Among 9 films with (10-11) faces, we seek one with a surface energy of 1.018 J/m² ± 0.080 J/m², computing candidates in turn with PBEsol using VASP 6.6.1.

Each candidate's mean nearest-neighbour distance, taken from earlier calculations, is listed in the table.

```
candidate        crystal structure    film  mean nearest-neighbour distance (Å)
Fe2Ni(10-11)             CdI2 type   9.9 Å                                 2.38
Te(10-11)                   P3_221  14.8 Å                                 2.90
NiCu4(10-11)                  R-3m   4.3 Å                                 2.41
CaZn2P2(10-11)               P-3m1  12.3 Å                                 2.46
Pd2Pt3(10-11)                 R-3m   9.5 Å                                 2.68
Co6Ir(10-11)                   R-3   4.2 Å                                 2.36
SrCd2As2(10-11)              P-3m1  10.2 Å                                 2.75
Ti3O2(10-11)                  R-3c   6.3 Å                                 1.98
Li2ZrN2(10-11)               P-3m1   7.5 Å                                 1.94
```

The choice is guided by earlier results for films with (10-11) faces: those with a larger mean nearest-neighbour distance mostly have a lower surface energy.

SrCd2As2(10-11) is tried first, with a surface energy of 0.442 J/m². This is too low, so a crystal with a smaller mean nearest-neighbour distance follows: CaZn2P2(10-11) (2.46 Å), giving 1.039 J/m². The search stops here: this is the crystal sought.